The density of crystals of two elements: selection of a crystal with the wanted value

The search covers 8 crystals of two elements, with a target density of 2.97 g/cm³ and a tolerance of 0.10 g/cm³. Calculations are made with SOGGA11 in VASP 6.6.1, one candidate at a time.

Known values of the mean atomic mass for all candidates are as follows.

```
candidate	mean atomic mass (u)
BP (wurtzite)	20.9
TaAs (rock salt)	127.9
TaMo7 (P4/mmm)	106.6
Pd2B (I4/mcm)	74.5
Mo3P2 (P4/mbm)	70.0
FePb (P6/mmm)	131.5
Co3Pt2 (P-3m1)	113.4
Hf3N4 (C2/m)	84.5
```

The choice is guided by a trend seen in earlier results for crystals of two elements: the mean atomic mass and the density mostly rise together.

A density of 11.39 g/cm³ is obtained for TaAs, the first candidate.

Since the value is too high, BP is calculated next for its lower mean atomic mass of 20.9 u. The result is 3.02 g/cm³.

This matches 2.97 g/cm³ within the tolerance, so the search is concluded with this crystal.